**Tuning the transverse strain of ZnBeS2 (P3m1) by strain along [0001] under uniaxial stress**

This section determines, by PBEsol calculations in VASP, the strain along [0001] under uniaxial stress that brings the transverse strain of ZnBeS2 (P3m1) to −0.24 % within 0.05 %. Only the settings -2, -1, +1 and +2 % can be computed.

The first run, at −1 %, gives 0.24 %. The current result is too high, and a crystal that is stretched in one direction usually shrinks across it. The search therefore moves to +1 %. Result: −0.23 %. The tolerance is met, and no further runs are needed. The search took two runs.